This section determines the number of layers at which the band gap of LiHO (P4/nmm) reaches 4.70 eV, within 0.01 eV, using r2SCAN+D3(BJ) calculations in VASP 6.6.1. Calculations are available only at the settings 1, 2, 3 and 5 layers.

The first run, at 2 layers, gives 4.65 eV. As the value falls short of the target and the direction of change is not yet known, a further run at 3 layers is made. It yields 4.62 eV. Reversing the direction of the last step, the next run at 1 layer gives 4.70 eV. With the result inside the tolerance, the search is complete after three runs.